A minimum direct gap of 2.5 eV, within 0.1 eV, is sought among 14 crystals of two elements. Candidates are calculated one after another with PBEsol in PySCF. Structure relaxation was done earlier, with PBE. For all candidates, the mean atomic mass is known in advance. The values are as follows.

| candidate | structure | mean atomic mass (u) |
|---|---|---|
| RuSi | zinc blende | 65 |
| Si9Ge5 | C2 | 44 |
| SiGe3 | R-3m | 61 |
| PbTe | rock salt | 167 |
| GeC7 | P-43m | 20 |
| GeO2 | P4_2/mnm | 35 |
| Si3N4 | P6_3/m | 20 |
| Si3N4 | Fd-3m | 20 |
| TiO2 | P4_2/nmc | 27 |
| Si5Sn3 | C2/c | 62 |
| SiC | wurtzite | 20 |
| InBr | CsCl type | 97 |
| TiO2 | P3_221 | 27 |
| HfC | zinc blende | 95 |

For crystals of two elements, earlier results link a higher mean atomic mass with a smaller minimum direct gap in most cases. The choice of the next candidate followed this rule.

1. The search starts with RuSi. The result is 0.5 eV.
2. The value is too low. The search moves to a lower mean atomic mass. GeC7, with 20 u, gives 2.4 eV.

This crystal is therefore the one sought.